Among 14 crystals that contain oxygen, one was sought with a density of 8.11 g/cm³, within 0.20 g/cm³. The PBE calculations, run in VASP, took one candidate at a time.

For each candidate, the mean atomic mass was known beforehand:

| candidate | mean atomic mass (u) |
|---|---|
| PbO (Pmmn) | 111.60 |
| Hf2SiO6 (C222) | 53.45 |
| YMg2O2 (P-3m1) | 33.90 |
| Mn2SiO6 (Fm-3m) | 26.00 |
| ZrSi2O6 (I4/mmm) | 27.04 |
| HfSnO4 (P-4m2) | 60.20 |
| BiO4 (P6mm) | 54.60 |
| LaNb4O (F-43m) | 87.76 |
| PbO (P-3m1) | 111.60 |
| Na2SrO2 (P-3m1) | 33.12 |
| Ta2PbO3 (P-6m2) | 102.85 |
| CuSnO (P-6m2) | 66.08 |
| MgCd2O3 (P4mm) | 49.52 |
| Ga3O2 (P-3m1) | 48.23 |

Previous calculations on crystals that contain oxygen had shown a tendency for the density to be higher when the mean atomic mass was higher. That tendency guided which candidate came next.

1. Hf2SiO6 was calculated first. Its density came to 4.27 g/cm³.
2. The value was too low, pointing to a higher mean atomic mass. The next candidate, PbO (Pmmn) with 111.60 u, gave 8.00 g/cm³.

The match was close enough to 8.11 g/cm³, and the search among the crystals ended with this one.